The lattice parameter a of BaCuO2 (Cmcm) depends on the share of O replaced by N. Using r2SCAN in VASP, we search for the setting that brings it to 3.956 Å, within 0.004 Å. Each run must use one of the following settings: 0, 6.25, 12.5 and 25 %.

Starting at 25 %, the value comes out as 4.039 Å.

An initial value above the target, obtained at the limit of the range, left settings on only one side to try. Next was 12.5 %: 4.002 Å.

The last step went in the right direction but not far enough, so the next run is made further on, at 6.25 %. It gives 3.998 Å.

The value moved toward the target without reaching it. Continuing in the same direction, 0 % gives 3.958 Å.

With this value the target of 3.956 Å is met within the tolerance, and the search is finished.